Take 8 crystals with the rock-salt structure that contain boron. We look for a lattice parameter a of 4.2418 Å, with a tolerance of 0.0200 Å. We calculate one crystal after another with PET-OMAD-S in UPET. For each candidate, the mean atomic mass is already known. Here it is:

```
candidate  mean atomic mass (u)
ZrB                        51.0
BAs                        42.9
HfB                        94.7
VB                         30.9
TaB                        95.9
BN                         12.4
BP                         20.9
TiB                        29.3
```

We can lean on earlier results for crystals with the rock-salt structure that contain boron. In those, the lattice parameter a is mostly larger where the mean atomic mass is higher. So we pick candidates with that in mind.

We start with BN. The result is 3.4826 Å.

That is too low. So we want a crystal whose mean atomic mass is higher. We take ZrB, with a mean atomic mass of 51.0 u. It gives 4.8651 Å.

A linear estimate from the last two points says the mean atomic mass should be about 33.6 u. The closest remaining candidate is VB, with 30.9 u. Its result is 4.2501 Å.

This meets 4.2418 Å within the tolerance. So the search has found its crystal.